**Finding the strain along [110] under uniaxial stress at which GaP (zinc blende) reached a chosen band gap**

For GaP (zinc blende), we looked for the strain along [110] under uniaxial stress at which the band gap was 1.255 eV, give or take 0.040 eV. We ran RPBE in Elk at one setting after another. We did not relax the structures in this step. They had already been relaxed with PBEsol. We could only run calculations at 0, +1.5, +3 and +4.5 %, so we limited the search to these settings.

Our first run was at 0 %. It gave 1.680 eV. We had started at one end of the range, and the result there was already too high. Because no setting lay further out on that side, the search could only continue in the other direction. The next run used +1.5 % and returned 1.536 eV. We drew a straight line through the last two results. It crossed the target at about +4.4 %, so we ran the nearest available setting, +4.5 %, and got 1.172 eV. Between +1.5 % and +4.5 % the value had crossed the target. A run at +3 %, between the two, gave 1.363 eV. The search finished with no match. Between the neighbouring settings +3 % and +4.5 % the result passed through the target of 1.255 eV, but neither run came within the tolerance. The closer of the two was +4.5 %, which gave 1.172 eV. A straight line through both results reached the target at about +3.8 %.